Using MACE-MPA-0 in MACE, the lattice parameter a is calculated candidate by candidate until one of the 12 crystals with the rock-salt structure comes within 0.08 Å of 4.03 Å.

The mean atomic mass is already known for every candidate and is listed below.

```
candidate  mean atomic mass (u)
TlBr                      142.1
VN                         32.5
SmS                        91.2
NiSi                       43.4
ZrC                        51.6
BeO                        12.5
PbO                       111.6
MoC                        54.0
PbS                       119.6
GeSb                       97.2
NbP                        61.9
BAs                        42.9
```

For crystals with the rock-salt structure, earlier results suggest that the lattice parameter a is mostly larger where the mean atomic mass is higher. Candidates are chosen with this in mind.

A first calculation for ZrC yields a lattice parameter a of 4.73 Å.

Since the value is above the target, a candidate with a lower mean atomic mass is chosen: BeO, at 12.5 u. Its result is 3.65 Å.

By a linear estimate from the last two results, the target corresponds to a mean atomic mass of about 26.3 u. Among those left, VN is nearest with 32.5 u. It gives 4.07 Å.

The search ends here, since this crystal meets the target of 4.03 Å.